### Candidates from crystals of two elements for a required mean nearest-neighbour distance

Aim: among 9 crystals of two elements, find one with a mean nearest-neighbour distance of 1.848 Å (tolerance 0.050 Å). Each candidate is calculated in turn with LDA, using VASP.

The mean atomic mass of each candidate is already known:

```
candidate           mean atomic mass (u)
Hg3Sb (Cu3Au type)                 180.9
WN (P6_3mc)                         98.9
MnSe (I-4m2)                        67.0
Si7Ge (Pm)                          33.7
GdAu (CsCl type)                   177.1
MoSi2 (Cmcm)                        50.7
NbGe (rock salt)                    82.8
InN (rock salt)                     64.4
TiO2 (P3_121)                       26.6
```

In earlier results for crystals of two elements, a larger mean nearest-neighbour distance was mostly found together with a higher mean atomic mass. This steers the choice. The first crystal calculated is MnSe, giving 2.408 Å. Too high, so next a crystal with a lower mean atomic mass: TiO2 (mean atomic mass 26.6 u), which gives 1.796 Å. A straight line through the last two results puts the target at a mean atomic mass of about 30.0 u. Nearest of those left is Si7Ge, at 33.7 u, and it gives 2.343 Å. Search finished after three runs with no match. On the present results and the search rule, the mean atomic mass wanted lies between 26.6 u and 33.7 u. The untried candidates all fall outside that range. Of those calculated, TiO2 came closest, at 1.796 Å.